This memo sets out a search for the biaxial strain in the (100) plane giving Al5Ga2As7 (C2) an in-plane stress of 2.990 GPa within 0.400 GPa, using PBEsol calculations in GPAW 26.7.0. Only the settings -3, -1.5, +1.5 and +3 % are available for calculation.

Starting at -1.5 %, the value obtained is -1.903 GPa. The value so far is too low. Since more stretching needs more tensile stress, the next setting is +1.5 %, on the side this indicates. It gives 1.679 GPa.

On a linear estimate the target lies at roughly +2.6 %, so the next run was at +3 %. It gives 3.246 GPa. This is within tolerance of the target, so the search ends after three runs.